At which share of Te replaced by Se does the distance to the site's neighbours of Nb3Te (Pm-3n) come to 2.882 Å, to within 0.001 Å? Calculations with PBEsol in the unnamed plane-wave code are used to find out. Only the settings 0, 6.25, 12.5 and 25 % can be run.

At 0 %, the calculated value is 2.921 Å. Starting from an end setting gave a result that is too high. The search therefore proceeds in the one direction left open, to 12.5 %, where the result is 2.879 Å. The runs at 0 % and 12.5 % enclose the target. The intermediate setting 6.25 % gives 2.882 Å. This is within the tolerance, and the search ends.

A complete list of the runs, in order of execution, follows.

| share replaced (%) | mean distance to neighbours (Å) |
|---|---|
| 0 | 2.921 |
| 12.5 | 2.879 |
| 6.25 | 2.882 |